# Search of crystals of space group P4/mmm for a wanted transverse speed of sound

Among 13 crystals of space group P4/mmm, one with a transverse speed of sound of 3.01 km/s, within 0.08 km/s, was to be found. Candidates were calculated one at a time with SevenNet-0 in SevenNet. Listed below is the mean nearest-neighbour distance of each candidate, taken from earlier calculations.

| candidate | mean nearest-neighbour distance (Å) |
|---|---|
| SnPb3S4 | 2.962 |
| Ba2ZrPbO6 | 2.314 |
| Ba2Sn3PbO9 | 2.250 |
| MnFe2NiPt2 | 2.582 |
| HfNbRu2Mo4 | 2.751 |
| Ba2SnPbO6 | 2.286 |
| Mn5Ni4Pt | 2.541 |
| Al2CoPt | 2.538 |
| CsLaPb2O6 | 2.335 |
| YScN2 | 2.368 |
| Sr2TiNbO6 | 2.167 |
| Al2NiRh | 2.560 |
| MnCoNi6 | 2.489 |

The candidates were chosen with the help of earlier results for crystals of space group P4/mmm, in which a larger mean nearest-neighbour distance mostly goes together with a lower transverse speed of sound.

The search was started with Mn5Ni4Pt, which gave 1.77 km/s. To bring the result up, Ba2Sn3PbO9 was taken next, as its mean nearest-neighbour distance of 2.250 Å is smaller. It gave 3.24 km/s. A straight line through the last two results puts the target at a mean nearest-neighbour distance of about 2.296 Å. Of the candidates left, Ba2SnPbO6 comes nearest (2.286 Å), and it gave 3.06 km/s. This crystal is therefore the one that was looked for, and the search was ended there.